## Screening of films with (100) faces for a target ionisation energy

The ionisation energy of 12 films with (100) faces is computed candidate by candidate at the r2SCAN level in VASP 6.6.1 until a value of 6.204 eV within 0.060 eV is obtained. The following table lists the candidates together with their band gap, taken from earlier calculations.

```json
[
  {"candidate": "Ga5P4N(100)", "crystal structure": "Imm2", "film": "3.7 Å", "band gap (eV)": 2.38},
  {"candidate": "SrCaTi2O6(100)", "crystal structure": "I-42m", "film": "8.1 Å", "band gap (eV)": 2.84},
  {"candidate": "SrBiIO2(100)", "crystal structure": "Cmcm", "film": "11.7 Å", "band gap (eV)": 2.03},
  {"candidate": "Zn2CdS3(100)", "crystal structure": "Cmc2_1", "film": "17.8 Å", "band gap (eV)": 2.56},
  {"candidate": "ZnCd2S3(100)", "crystal structure": "C2", "film": "12.0 Å", "band gap (eV)": 2.16},
  {"candidate": "InAgS2(100)", "crystal structure": "Pna2_1", "film": "10.5 Å", "band gap (eV)": 1.22},
  {"candidate": "BaZn2P2(100)", "crystal structure": "I4/mmm", "film": "7.9 Å", "band gap (eV)": 0.63},
  {"candidate": "InTlS2(100)", "crystal structure": "I4/mcm", "film": "15.5 Å", "band gap (eV)": 1.39},
  {"candidate": "AlInP2(100)", "crystal structure": "P-4m2", "film": "6.0 Å", "band gap (eV)": 0.75},
  {"candidate": "HfSiO4(100)", "crystal structure": "P-42_1m", "film": "9.0 Å", "band gap (eV)": 5.19},
  {"candidate": "GaInAg2Se4(100)", "crystal structure": "I-4", "film": "9.0 Å", "band gap (eV)": 0.90},
  {"candidate": "Sr2MgWO6(100)", "crystal structure": "I4/m", "film": "5.5 Å", "band gap (eV)": 3.06}
]
```

The choice of candidates is guided by earlier results for films with (100) faces, in which those with a larger band gap mostly show a higher ionisation energy.

The first candidate, ZnCd2S3(100), yields an ionisation energy of 6.281 eV. The result lies above the target, and the next candidate is therefore SrBiIO2(100), whose band gap is smaller at 2.03 eV. A value of 6.240 eV is obtained. This crystal is therefore the one sought, and the search was ended after two runs.